At what pressure does the density of LaPd3B (Pm-3m) reach 9.23 g/cm³, to within 0.05 g/cm³? This question is addressed here by calculations with PET-MAD-S 1.6 in UPET. The set of settings at which calculations were possible is limited to 0, 4, 8 and 16 GPa.

The search begins at 4 GPa, where the value obtained is 9.54 g/cm³.

At this stage the result is too high. It is known that pressure raises the density, and the search therefore moves to 0 GPa. This setting gives 9.23 g/cm³.

With this result inside the tolerance, the search is complete after two runs.